For Ge (diamond), the volume per atom that brings the pressure to -0.6 GPa within 0.5 GPa was sought through calculations with r2SCAN0 in VASP 6.6.1. Calculations can be performed only at the following settings: 21.281, 22.186, 22.639 and 23.998 Å³.

At 22.186 Å³, the first calculation yielded 0.9 GPa. The result up to this point was too high. This, together with the fact that a smaller volume means a higher pressure, led to 22.639 Å³ being calculated next, and -0.8 GPa was obtained.

This lies within the tolerance, and the search was ended after two runs. Between the runs, exactly -0.6 GPa is reached by interpolation at about 22.586 Å³.